# Selection of a crystal with a chosen minimum direct gap from crystals that contain phosphorus

Candidates from a set of 14 crystals that contain phosphorus are calculated in turn, with HSE06@PBE in GPAW, until one has a minimum direct gap within 0.100 eV of 2.062 eV. The geometries come from an earlier relaxation with PBE.

For all candidates, the mean atomic mass is known in advance. The values are as follows.

| candidate | mean atomic mass (u) |
|---|---|
| Al2BAs2P (Imm2) | 40.9 |
| Al2GaPN2 (P2_1) | 30.4 |
| MgSiP2 (I-42d) | 28.6 |
| NaLiP2F12 (R-3m) | 20.0 |
| B3SbP2 (Imm2) | 36.0 |
| Sb2AsPO10 (C2) | 36.4 |
| AlGa5P6 (Cm) | 46.8 |
| Tl6SbPO6 (Cm) | 105.4 |
| Ga4InAs4P (Cm) | 72.4 |
| LiPSe2 (Cc) | 49.0 |
| AlGaBP3 (C222_1) | 33.4 |
| Na2AuP (Cmcm) | 68.5 |
| Al2InP3 (Imm2) | 43.6 |
| ZnGeAsP (I2_12_12_1) | 61.0 |

The choice is guided by earlier results for crystals that contain phosphorus. In these, a higher mean atomic mass mostly accompanies a smaller minimum direct gap.

The first candidate is B3SbP2. Its minimum direct gap comes out as 1.455 eV.

To raise the value, a candidate with a lower mean atomic mass is taken: Al2GaPN2, at 30.4 u. The result is 3.602 eV.

A straight line through the last two results puts the target at a mean atomic mass of about 34.4 u. Of the remaining candidates, AlGaBP3 is nearest, with 33.4 u. It gives 2.109 eV.

This crystal is the one sought, and the search ends.